Here the question is which of 11 crystals of three elements reaches an effective electron mass of 0.77 mₑ, give or take 0.02 mₑ. The effective electron mass is computed for one candidate at a time, with PBE+D3 in SIESTA. For each candidate, the band gap is available from earlier calculations:

```
candidate  structure  band gap (eV)
Ba3Se2S        P-6m2           2.33
CsNaF2        P4/mmm           3.99
Na2CO3          C2/m           4.09
Si2SnS6           C2           1.23
MgZn4Se5         R3m           1.54
AlGa4As5         I-4           0.66
Al2AsP           R3m           1.41
SiCO4         C222_1           6.50
BaClF         P4/nmm           5.87
LiInTe2        I-42d           1.48
Mg2SnO4         Imma           2.29
```

We can use a trend from earlier results for crystals of three elements: those with a larger band gap mostly show a larger effective electron mass.

1. The search begins with MgZn4Se5, for which the effective electron mass is 0.11 mₑ.
2. This is too low, so we move to a crystal with a larger band gap: SiCO4, with 6.50 eV. It gives 0.77 mₑ.

With this result inside the tolerance, the search stops here, after two runs.